**Adjusting share of Sn replaced by Ge to reach a target volume per atom in YPtSn (half-Heusler)**

The aim is to find the share of Sn replaced by Ge at which the volume per atom of YPtSn (half-Heusler) reaches 23.391 Å³, within 0.100 Å³, using PBEsol calculations in the unnamed plane-wave code. We can run the calculations at 0, 25, 50, 75 and 100 %, and at no other settings.

Starting at 50 %, the calculation gives 22.575 Å³.

That is too low, and one run does not show which way to go, so a second run follows at 75 %. It gives 22.058 Å³.

Next, 0 % is chosen as the setting nearest to 11 %, where a straight line through the last two runs meets the target. It gives 23.589 Å³.

Since 0 % and 50 % bracket the target, 25 % is tried next and gives 23.089 Å³.

No available setting gives a result within the tolerance. The target 23.391 Å³ falls between the results for 0 % and 25 %, two neighbours, and 0 % comes closest at 23.589 Å³. Interpolating in a straight line gives about 10 %.